### Finding the pressure that gives GeO2 (rutile) the wanted volume per atom

The task here is to find the pressure at which GeO2 (rutile) has a volume per atom of 9.63 Å³, allowing 0.01 Å³ either way. The calculations use PBE in GPAW. For this question, I am limited to 0, 1.5, 3 and 6 GPa.

The first run, at 6 GPa, gives 9.51 Å³.

My result is too low at this point. Since pressure lowers the volume per atom, the next setting should be 3 GPa. It gives 9.63 Å³. That meets the tolerance, and the search is complete.